**Biaxial strain in the (0001) plane as a control on the mean nearest-neighbour distance of NbP (WC type)**

We ask at which biaxial strain in the (0001) plane the mean nearest-neighbour distance of NbP (WC type) reaches 2.5380 Å, within 0.0007 Å, and answer this with SCAN calculations in VASP. Calculations are available only at the following settings: 0, +0.5, +1 and +1.5 %.

Starting at +1 %, the result is 2.5439 Å. The current value is too high, and the physics offers a clear guide here: stretching a crystal usually moves its atoms apart. Following this, the search turns to 0 %, where the value is 2.5366 Å. With the target between the values at 0 % and +1 %, a run at the intermediate setting +0.5 % follows. It yields 2.5402 Å. The settings 0 % and +0.5 % are neighbours in the available range, and the target of 2.5380 Å lies between their results, yet neither result falls within the tolerance. The closest is 0 %, with 2.5366 Å. A straight line between the two results would reach the target at about +0.19 %.